## Searching crystals of space group Cm for a target band gap

We search 16 crystals of space group Cm for one with a band gap of 4.3 eV within 0.2 eV, calculating the band gap with HSEsol in the unnamed code for one candidate at a time. The structures come from a prior relaxation with PBE.

We list the known mean atomic mass of all candidates below.

```
candidate,mean atomic mass (u)
Sc2AlGa3N6,34.2
ZrWSb2O2,91.8
GaIn2N3,56.9
W2TeO9,53.3
Y2TaPO8,43.1
ScAlIn4N6,51.3
GaIn2P3,65.4
InAlN2,42.5
ZrTi3O8,30.2
GaAlN2,31.2
Sc3Al2InN6,32.3
AlGaIn3P3N2,56.2
YGa2InN4,49.9
HfSi2Ge3,75.4
Y2TaNO8,41.7
Y2HfNbO7,51.0
```

The choice follows a trend from earlier results for crystals of space group Cm: those with a higher mean atomic mass mostly show a smaller band gap.

1. A first calculation for GaAlN2 gives 4.0 eV.
2. To bring the value up, we select ZrTi3O8, whose mean atomic mass of 30.2 u is lower, and obtain 4.3 eV.

With this result, the search finds the crystal that matches the target of 4.3 eV.